Finding the thickness of a film with (100) faces that gives CaMnSi (P4/nmm) a chosen mean nearest-neighbour distance

The aim is a mean nearest-neighbour distance of 2.531 Å for CaMnSi (P4/nmm), within 0.001 Å, and the setting to vary is the thickness of a film with (100) faces. Each run is a PBEsol calculation in Quantum ESPRESSO. My calculations are limited to the following settings: 3.9, 5.8, 7.8 and 9.7 Å.

To start, I take 9.7 Å and get 2.509 Å. My first run used a setting at one end of the range, and the value came out too low. That leaves settings on one side only, so I try 7.8 Å next, which gives 2.511 Å.

The value moved towards the target without reaching it, so I go further, to 5.8 Å. It gives 2.529 Å. I have not gone far enough yet, although the direction is right. At 3.9 Å I get 2.531 Å. That is within the tolerance, so I stop here.